At which strain along [0001] under uniaxial stress does the density of Zn2TeSe (R3m) come to 5.52 g/cm³, within a tolerance of 0.01 g/cm³? This is established through calculations with Stillinger-Weber using LAMMPS 22 Jul 2025. For this purpose, computations are limited to the values -2, -1, 0, +1 and +2 %.

The first run, at 0 %, gives 5.46 g/cm³.

The result so far is too low. The relation that stretching a crystal usually lowers its density determines the side on which the search continues, and the calculation at -1 % yields 5.49 g/cm³.

A straight line through the last two runs reaches the target at about -2.0 %. The nearest available setting is -2 %, which gives 5.52 g/cm³.

With this result the target of 5.52 g/cm³ is met within the tolerance, and the search is complete.